Target: a minimum direct gap of 1.72 eV for GeO2 (rutile), within 0.02 eV. The biaxial strain in the (001) plane is varied, and each run is calculated with PBE in FLEUR. All structures had been relaxed with PBEsol before these calculations. Calculations are available only at -2, -1, 0, +1 and +2 %.

We start at 0 % and obtain 1.61 eV.

Too low, and the direction is not yet known. A probe at −1 % gives 1.71 eV. With the target of 1.72 eV met within tolerance, no further run is needed. The search took two runs.